**Which of the crystals that contain molybdenum has the wanted band gap**

The question is which of 10 crystals that contain molybdenum has a band gap of 1.39 eV, within 0.02 eV. We calculate the band gap one candidate at a time, with HSE06@PBE in GPAW 26.7.0. For the structures themselves we relied on a previous relaxation with r2SCAN+D3(BJ).

Each candidate's mean atomic mass is known in advance. Here they are.

| candidate | structure | mean atomic mass (u) |
|---|---|---|
| Mo4Se7S | P3m1 | 81 |
| ZrMo2O8 | P-3m1 | 37 |
| Mo2Se3S | P-6m2 | 77 |
| MoTeSe | P-6m2 | 101 |
| WMoSe4 | Cm | 99 |
| WMoSe3S | P2_1/m | 91 |
| MoTeSe | P-3m1 | 101 |
| WMo3S8 | Cm | 61 |
| MoS2 | P6_3/mmc | 53 |
| WMoSe2S2 | Cm | 84 |

We are guided by earlier results for crystals that contain molybdenum, in which those with a higher mean atomic mass mostly show a smaller band gap. Our first choice is Mo4Se7S. The result is 1.12 eV. We are below the target, so we move to a lower mean atomic mass and take Mo2Se3S (77 u). The result is 0.87 eV. With Mo2Se3S, the value went the wrong way despite the rule of thumb. Evidently the mean atomic mass is not the only factor, and the search goes on. We are below the target, so we move to a lower mean atomic mass and take MoS2 (53 u). The result is 1.39 eV. With this crystal the target of 1.39 eV is met, and the search ends after three runs.